We want the basal-plane Drude plasma energy of Zr2Ag (I4/mmm) to come to 4.135 eV, within 0.020 eV, by changing the pressure. Calculations with PBEsol in VASP show when it does. The choice is limited to 0, 1.5, 3, 4.5 and 6 GPa, the only settings at which runs can be made.

The first run, at 0 GPa, gives 4.006 eV. The first result, taken at an end of the range, was too low. That leaves settings on one side only, so we go on with 3 GPa, which yields 4.222 eV.

A straight line through the last two runs reaches the target at about 1.8 GPa. The nearest available setting is 1.5 GPa, which gives 4.127 eV. That is close enough to 4.135 eV, so we stop.